Using VASP at the r2SCAN level, we search for the biaxial strain in the (0001) plane at which the density of ZrN (NiAs type) equals 7.07 g/cm³ within 0.02 g/cm³. In the present work, only the settings -1.6, -0.8, 0, +0.8 and +1.6 % were accessible to calculation.

We begin at 0 %, which gives 7.24 g/cm³. The value obtained so far is too high. Since stretching a crystal usually lowers its density, the next run used +1.6 %, which gave 7.06 g/cm³. With this result inside the tolerance, the search is complete after two runs in total. Between the runs, a value of exactly 7.07 g/cm³ is expected near +1.511 %.